**Matching a wanted substitution energy among zinc-doped crystals**

Here the aim is to find, among 9 zinc-doped crystals, one with a substitution energy of 0.68 eV, within 0.10 eV. The calculations use PBEsol in the unnamed plane-wave code and cover one candidate at a time.

Earlier calculations give the change in volume per atom for every candidate. They are listed below.

| candidate | crystal structure | defect | change in volume (%) |
|---|---|---|---|
| Al2O3 | R3m | Zn-doped, cell of 35 atoms | 1.014 |
| TiNbAl2Ru4 | R-3m | Zn-doped, cell of 32 atoms | -0.043 |
| Si | Ia-3 | Zn-doped, cell of 64 atoms | -0.129 |
| GaCuSe2 | P3m1 | Zn-doped, cell of 36 atoms | -0.792 |
| Al2CoAg | P4/mmm | Zn-doped, cell of 32 atoms | -0.155 |
| Ti | hcp | Zn-doped, cell of 36 atoms | -0.573 |
| Al4NiPt3 | R3 | Zn-doped, cell of 32 atoms | 1.177 |
| MgIn4HgS8 | F-43m | Zn-doped, cell of 56 atoms | -1.025 |
| HfGaNi | P-62m | Zn-doped, cell of 27 atoms | -0.140 |

The choice is guided by earlier results. For zinc-doped crystals, those with a larger change in volume per atom mostly show a higher substitution energy.

First, Zn-doped TiNbAl2Ru4 is calculated. The result is 1.75 eV. The result is too high. The next candidate is Zn-doped Ti, with a smaller change in volume per atom of -0.573 %. It gives -0.35 eV. A linear estimate from the last two results places the target near a change in volume per atom of -0.313 %. The closest remaining candidate is Zn-doped Al2CoAg (-0.155 %). It gives 0.49 eV. On a straight line through the last two points, the target lies at a change in volume per atom of about -0.060 %. Zn-doped Si, with -0.129 %, is nearest among those left. Its result is 0.73 eV. The result for Zn-doped Si is 0.73 eV. This meets the target.